Finding the share of Ta replaced by Nb at which TaS2 (single layer) attains a chosen lattice parameter a

At what share of Ta replaced by Nb does TaS2 (single layer) reach a lattice parameter a of 3.3452 Å, within 0.0010 Å? I addressed this with a series of PET-OMat-S calculations in UPET. Calculations can be carried out only at the following settings: 0, 25, 50, 75 and 100 %.

I started the search at 25 %, which gave 3.3538 Å. The result is too high, but one point cannot show the direction of change, so I added a run at 50 %. This gave 3.3595 Å.

The last step moved the wrong way, so I next tried 0 %, on the other side, which gave 3.3455 Å. This is close enough to 3.3452 Å to fall within the tolerance, so no further runs were needed.